**Finding a target density among crystals that contain zirconium**

Goal: among 14 crystals that contain zirconium, one with a density of 8.6 g/cm³, within 0.2 g/cm³. I run r2SCAN+rVV10 in the unnamed code on the candidates one after the other. The table below gives the mean atomic mass of each candidate, which I already had.

| candidate | mean atomic mass (u) |
|---|---|
| ZrS2 (R-3m) | 51.78 |
| Sr2ZrSnO6 (P4mm) | 48.12 |
| ZrHfSi2Se2 (P4mm) | 80.64 |
| ZrHfTiN3 (Imm2) | 59.93 |
| Sr2ZrHfO6 (Fm-3m) | 54.09 |
| ZrMo2CN2 (Imm2) | 53.86 |
| ZrNiF6 (Fm-3m) | 32.99 |
| ZrNi (Cmcm) | 74.96 |
| ZrSnPb2O6 (Fm-3m) | 72.03 |
| ZrAg (Cmcm) | 99.55 |
| ZrNiGe2 (P4/nmm) | 73.79 |
| SrZrSnPbO6 (F-43m) | 60.07 |
| ZrTiO4 (Pmma) | 33.85 |
| Zr2SiSnO8 (Cmm2) | 38.10 |

Among crystals that contain zirconium, a higher mean atomic mass has mostly gone with a higher density in earlier results, so I let that guide the choice.

First run: ZrNiF6, with a density of 3.5 g/cm³.

Below target. Next candidate: ZrHfSi2Se2, mean atomic mass 80.64 u, which is higher. It gives 7.2 g/cm³.

A straight line through the last two results puts the target at a mean atomic mass of about 98.67 u. Among those left, ZrAg comes nearest (99.55 u), and it gives 8.4 g/cm³.

That matches 8.6 g/cm³ within tolerance, so I have my crystal.